In this part we want to find the share of Al replaced by Sc at which the density of AlN (P4_2/mnm) reaches 3.390 g/cm³, within 0.010 g/cm³. To answer this we ran calculations with PBEsol in the unnamed plane-wave code. Our choice was restricted to the settings we could actually run, which were 0, 25, 50, 75 and 100 %.

The run at 75 % comes out at 3.314 g/cm³. That falls short of the target. To find out which direction helps, we made a second run at 25 % and got 3.203 g/cm³. That step made things worse, so we turned around and ran 100 %, which gives 3.384 g/cm³. That is within the tolerance, so the search stops here.